## Target effective hole mass among crystals that contain lead

The question here is which of the 10 crystals that contain lead comes to an effective hole mass of 0.17 mₑ, to within 0.04 mₑ. Calculations are done one candidate at a time, with LDA in FLEUR. The calculations use structures previously relaxed with a different method, PBE. The candidates and their band gaps, as obtained in earlier calculations, are as follows:

```
candidate	structure	band gap (eV)
RbPbI2Br	P4/mmm	1.4
PbTiO3	cubic perovskite	1.6
CdPbTeS	R3m	0.6
MgPb2Te2Se	P-3m1	0.4
Ca2TiPbO6	Fm-3m	1.9
MgZnPbS3	Imm2	0.6
CdPb2Cl6	I4/mmm	1.8
Pb2SeS	R3m	0.6
CdPbTeSe	P3m1	0.7
Sr2TiPbO6	Fm-3m	1.6
```

Among crystals that contain lead, a larger band gap has mostly gone with a larger effective hole mass in earlier results. The search used this as a guide. Starting with Sr2TiPbO6, the calculated effective hole mass is 1.20 mₑ. The value is above the target, so CdPbTeS is chosen for its smaller band gap of 0.6 eV. Its result is 0.72 mₑ. To bring the value down, a candidate with a smaller band gap is needed. MgPb2Te2Se, whose band gap is 0.4 eV, gives 0.17 mₑ. The result lies within the tolerance, which makes this the crystal being looked for.